## Looking through crystals of space group P31m for a crystal of the right shear modulus

Among 13 crystals of space group P31m, the goal is a shear modulus of 87.0 GPa, within 4.0 GPa. Candidates are calculated individually with PBE using the unnamed plane-wave code.

Here is the mean nearest-neighbour distance for each candidate, taken from earlier calculations:

```
candidate     mean nearest-neighbour distance (Å)
Al5GaAs3P3                                  2.412
GaIn2B3P3N3                                 1.815
Al5GaAs6                                    2.478
Mg6Te2SeS3                                  2.537
Si2GePb3C6                                  2.000
AlIn5N6                                     2.062
Na2LiCu3Cl6                                 2.396
Zn6Te3Se2S                                  2.483
Al6As3P2N                                   2.215
Zr3Hf2NbC3N3                                2.266
GaB5P6                                      2.007
MgZn3Cd2O6                                  2.019
Al5GaP6                                     2.382
```

Among crystals of space group P31m, the earlier results show a trend: a larger mean nearest-neighbour distance mostly comes with a lower shear modulus. This tells us where to look.

Starting with Al5GaP6, the calculated shear modulus is 46.2 GPa.

This is too low. Going to a smaller mean nearest-neighbour distance leads to Al6As3P2N, at 2.215 Å, which gives 46.4 GPa.

Since the result is too low, I moved to a crystal with a smaller mean nearest-neighbour distance, namely Si2GePb3C6 (2.000 Å), which gives 90.3 GPa.

This crystal matches the target within tolerance, which ends the search.